Biaxial strain in the (010) plane required for a target volume per atom in YSc2In3N6 (C2/m)

For YSc2In3N6 (C2/m), the biaxial strain in the (010) plane giving a volume per atom of 12.54 Å³, within 0.02 Å³, is located through PBEsol calculations in VASP. Permitted settings for the runs are 0, +0.5, +1 and +1.5 %. Intermediate values are not available.

The search begins at 0 %, with a result of 12.41 Å³. Stretching a crystal usually gives it more volume. As the value is too low, +0.5 % is the next setting to try. It gives 12.50 Å³.

The step moved toward the target but fell short, so +1 % is next: 12.59 Å³. Look at +0.5 % and +1 %. No other setting lies between them. The target of 12.54 Å³ falls between their results. But both results miss the tolerance. So the search ends with +0.5 % as the closest, at 12.50 Å³. Drawing a straight line between the two results gives about +0.72 %.